The aim is to determine the pressure for which FeNi (CsCl type) attains a lattice parameter a of 2.813 Å, within a tolerance of 0.003 Å. The calculations are carried out in LAMMPS 22 Jul 2025 with EAM. Calculations are available only at the following settings: 0, 2.5, 5 and 7.5 GPa.

A first calculation at 0 GPa returns 2.849 Å.

So far the result is too high. It is known that pressure usually shortens the lattice parameters. The search therefore moves to 5 GPa, which yields 2.814 Å. This is close enough to the target of 2.813 Å to satisfy the tolerance. The search therefore ends, having required two runs.